Search for a target density among crystals that contain carbon

Question: which of the 10 crystals that contain carbon has a density of 10.3 g/cm³, within 0.3 g/cm³? I calculate the density with PET-OMat-S in UPET, one candidate at a time. For all candidates the mean atomic mass is known beforehand, as listed here:

```
candidate   structure  mean atomic mass (u)
Hf3CN2           C2/m                 95.92
Hf2TaNbWC5         Cm                 87.47
Si3Ge3SnC         R3m                 54.11
Zr3CN2          P-6m2                 52.28
NbCrC            P2/m                 52.30
Si3Ge4C          P3m1                 48.35
TaNbVCN2         Amm2                 60.80
TaMo2C3         P-6m2                 68.15
Si7SnC4            Cm                 30.28
Si2Ge2SnC        P3m1                 55.36
```

My choice follows earlier results for crystals that contain carbon, in which a higher mean atomic mass mostly came with a higher density. The first crystal I calculate is Zr3CN2, with a density of 7.0 g/cm³. That is below the target. I move to a higher mean atomic mass and take TaMo2C3 (68.15 u), which gives 10.5 g/cm³. This is the crystal sought. Search finished after two runs.